The aim is to find the strain along [0001] under uniaxial stress at which the band gap of AlGa5N6 (R3) reaches 2.215 eV, within 0.001 eV. This is determined from PBEsol calculations in CP2K. The crystal structures were relaxed with r2SCAN before these calculations. Results can be obtained for -1, -0.5, 0, +0.5 and +1 %, and for no setting in between or beyond.

A first run at +0.5 % yields 2.132 eV. The value is too low. A single run gives no direction, so a second run follows at 0 %, giving 2.176 eV. The last two runs define a straight line that meets the target at about −0.44 %. Running at the nearest available setting, −0.5 %, gives 2.212 eV. Continuing in the same direction, the next run is at −1 % and yields 2.215 eV. This run is within the tolerance. No further settings are tried.